The task was to find a crystal with an elastic constant C13 of 37 GPa, within 3 GPa, among 10 crystals that contain lead. Calculations used PBEsol in VASP 6.6.1, one crystal after another. The mean nearest-neighbour distance of every candidate was already known from earlier calculations. Here they are.

```
candidate    structure  mean nearest-neighbour distance (Å)
FePbO2          P4/mmm                               2.3787
ZnPbS2            R-3m                               2.6539
MgPb2SeS2        P-3m1                               2.8312
Ge2PbTe3         P-3m1                               3.0091
CaPb2P2          P-3m1                               2.7814
LiGaPb2O6        P-31m                               2.0591
ZrPbN2            R-3m                               2.3493
MgPb3S4           R-3m                               2.8358
Mg3Pb2As2O2     I4/mmm                               2.4603
Pb4Te3Se        P4/mmm                               3.1412
```

Among crystals that contain lead, a larger mean nearest-neighbour distance had mostly gone with a lower elastic constant C13 in earlier results. We used this to choose. MgPb2SeS2 was calculated first. The elastic constant C13 was 48 GPa. This was too high. We picked Ge2PbTe3, with a larger mean nearest-neighbour distance of 3.0091 Å. The result was 37 GPa. This crystal met the target of 37 GPa. The search ended.